The task is to find the pressure giving LaAlO3 (cubic perovskite) a change in volume per atom of -4.11 %, to within 0.20 %. Runs are done with PET-OMAD-S in UPET 0.3.1. Runs are possible only at 3, 6, 9 and 12 GPa.

Run 1 at 6 GPa gives -2.99 %. The value is too high. With one run the direction is unknown, so we try 12 GPa, which gives -5.36 %. The last two runs, joined by a straight line, point to about 8.8 GPa. The nearest setting available is 9 GPa, which gives -4.17 %. The target, -4.11 %, is met within tolerance. Search complete.